Using VASP with PBEsol, I looked for the strain along [111] under uniaxial stress at which the mean nearest-neighbour distance of BeTe (zinc blende) came to 2.4036 Å, allowing a deviation of 0.0020 Å. The calculations could only be run at -2, -1, 0, +1 and +2 %.

At 0 %, the first result was 2.4301 Å. Since stretching a crystal usually moves its atoms apart and the current value was too high, the next run went to −2 %. That run gave 2.4029 Å. Since that was close enough to 2.4036 Å, no further runs were needed. Interpolating between the runs, exactly 2.4036 Å would have been reached at about −1.95 %.